Finding the pressure at which TaNbRu2 (I4/mmm) reaches a given lattice parameter a

For TaNbRu2 (I4/mmm), the lattice parameter a depends on the pressure. Using PBE in VASP, we search for the pressure that gives 4.2888 Å, within 0.0030 Å. Consider only 0, 2.5, 5, 7.5 and 10 GPa, since runs at any other setting are not possible here.

We begin at 0 GPa and obtain 4.3262 Å. The current result is too high. It is known that pressure usually shortens the lattice parameters. The search therefore moves to 5 GPa, which gives 4.2994 Å. A linear estimate based on the last two runs gives about 7.0 GPa. At 7.5 GPa, the nearest available setting, the result is 4.2869 Å. Result: 7.5 GPa, with 4.2869 Å, which is within tolerance of the target 4.2888 Å.